Among 12 crystals that contain arsenic, a crystal with a minimum direct gap of 1.25 eV, within 0.04 eV, was sought. Candidates were calculated one after another with PBE in GPAW 26.7.0. Prior to these calculations, PBEsol had been used to relax the crystal structures.

The mean atomic mass of each candidate was already known and is listed in the following table.

```
candidate,mean atomic mass (u)
Ga6SbAs2P3 (Cm),65.24
Al2SbAs (F-43m),62.66
Al4SbAs2P (Pmm2),51.31
Ga4As2PN (I-4),59.21
MgZnAs2O7 (C2),31.96
Al4SbAsP2 (Cm),45.82
Al2Ga2AsP3 (Amm2),45.16
CuAsSe2 (R3m),74.10
NbAsO4 (Cmmm),38.64
NiAs2 (C2/c),69.51
AlAgAs2P2 (C2),57.77
CoAs2 (P2_1/c),69.59
```

Among crystals that contain arsenic, earlier results had shown that a higher mean atomic mass was mostly accompanied by a smaller minimum direct gap. I used this to choose the next candidate.

1. Starting with NiAs2, the minimum direct gap was found to be 0.52 eV.
2. To bring the value up, the search moved to a lower mean atomic mass: AlAgAs2P2, with 57.77 u, gave 1.25 eV.

It was thus the crystal the search had aimed at, and no further candidates were examined.